Among 14 crystals that contain antimony, which one has an elastic constant C12 of 91 GPa to within 4 GPa? We calculate the elastic constant C12 with LDA in SIESTA 5.4.2, taking one candidate at a time.

As a starting point, earlier calculations supply the mean nearest-neighbour distance of each candidate, summarised below.

```
candidate                  mean nearest-neighbour distance (Å)
Ba2GaSbO6 (P4/mmm)                                        2.14
GeSb2O6 (P-31m)                                           2.06
Li2CuSb (F-43m)                                           2.68
Ga2InSb3 (P3m1)                                           2.66
GaInSb2 (P3m1)                                            2.68
Al2GaSb2As (P3m1)                                         2.55
AlSb (zinc blende)                                        2.66
GaPb2SbO6 (P4/mmm)                                        2.10
SiPbBiSb (R3m)                                            2.72
CsSbO3 (cubic perovskite)                                 2.24
BiSbTe3 (R3m)                                             3.06
SnSb (rock salt)                                          3.04
VFeSb (half-Heusler)                                      2.47
Ca4SbPO (I4mm)                                            2.55
```

Among crystals that contain antimony, a larger mean nearest-neighbour distance mostly goes with a lower elastic constant C12, as earlier results show. This tells us which candidates to try first.

The search opens with Ca4SbPO, which gives 32 GPa. We are below the target, so a crystal with a smaller mean nearest-neighbour distance comes next. For GaPb2SbO6, with 2.10 Å, the value is 101 GPa. If the value changed linearly with the mean nearest-neighbour distance, the target would lie at about 2.17 Å. Of the candidates still open, Ba2GaSbO6 (2.14 Å) is the closest, and it gives 91 GPa. This is close enough to the target of 91 GPa, so this is the crystal we set out to find.